Calculations with PBE+D3 in GPAW 26.7.0, one candidate at a time, should find which of 9 films with (11-20) faces that contain arsenic has an electron affinity of 3.474 eV within 0.030 eV. A relaxation with PBE precedes these calculations and supplies the structures.

For each candidate, the band gap is already known from earlier calculations:

```
candidate          crystal structure                    film  band gap (eV)
GaInAs2(11-20)                  P3m1                   8.4 Å            1.1
Ga2InSbAs2(11-20)               P3m1                   8.6 Å            0.9
Mg2AsI(11-20)                    R3m                   6.7 Å            1.4
AlGaSbAs(11-20)                 P3m1                   8.5 Å            1.2
Al2SbAs(11-20)                   R3m                   4.2 Å            1.7
GaInAsN(11-20)                  P3m1                   7.4 Å            0.3
Ga2AsP(11-20)                      –  8 Å, As at the surface            1.7
In3SbAsP(11-20)                 P3m1                   6.6 Å            0.6
GaInAsP(11-20)                   R3m                   8.3 Å            1.2
```

Earlier results for films with (11-20) faces that contain arsenic show that those with a larger band gap mostly have a smaller electron affinity, and this guides the choice of the next candidate.

1. We begin with Ga2InSbAs2(11-20) and obtain 3.942 eV.
2. A larger band gap should bring the value down, so we try Al2SbAs(11-20) (1.7 eV) and find 3.467 eV.

With this result, the search has found the crystal it needs.